**Finding the right biaxial strain in the (100) plane for a target band gap in In2Au2S3O3 (C2)**

My question here is simple: what biaxial strain in the (100) plane brings the band gap of In2Au2S3O3 (C2) to 0.538 eV, give or take 0.020 eV? To find out, I ran PBEsol calculations in VASP 6.6.1. The settings available to me were limited to -2, -1, 0, +1 and +2 %.

At -1 %, the result is 0.465 eV.

Since the value is too low and one run cannot show the direction, I added a run at -2 %. It gives 0.537 eV. That is close enough to the target of 0.538 eV, so the search ends after two runs.